The target is a minimum direct gap of 0.80 eV, within 0.10 eV. The candidates are 10 crystals of space group I-4. They are calculated one after the other with LDA in FLEUR MaX-R8.1. Structure relaxation was done separately, with r2SCAN. Each candidate's mean atomic mass is already available. The table shows it:

| candidate | mean atomic mass (u) |
|---|---|
| BaZrHfPbO6 | 71 |
| AlAgSiS4 | 42 |
| BaCaZrHfO6 | 54 |
| AlCu2BSe4 | 60 |
| GaCu2BSe4 | 65 |
| In2HgTe4 | 134 |
| BeAg2SnS4 | 59 |
| InCu2BSe4 | 71 |
| BPO4 | 18 |
| AlGaSe5 | 70 |

Earlier work on crystals of space group I-4 links mean atomic mass to minimum direct gap. A higher mean atomic mass mostly comes with a smaller minimum direct gap. The choice of candidates follows this.

The search begins with InCu2BSe4. The result is 0.46 eV. Too low. Next comes GaCu2BSe4, whose mean atomic mass is lower at 65 u. Its result is 0.77 eV. The result matches the target within the tolerance. The search ends with this crystal after two runs.